**Pressure required for a target density in Ga2TeSe (R3m)**

For Ga2TeSe (R3m), the pressure is sought at which the density equals 5.592 g/cm³ to within 0.020 g/cm³. The runs are done with PBE+D3(BJ) in GPAW 26.7.0. Runs are available only at 0, 1, 2 and 3 GPa.

At 0 GPa, the first result is 5.278 g/cm³.

So far the value was too low. The next setting, 1 GPa, lies on the side indicated by the fact that pressure raises the density. Its result was 5.450 g/cm³.

A linear estimate points to roughly 1.8 GPa, so the next run is at the nearest setting, 2 GPa. It gives 5.590 g/cm³.

This meets the target of 5.592 g/cm³ within the tolerance, and the search stops after three runs.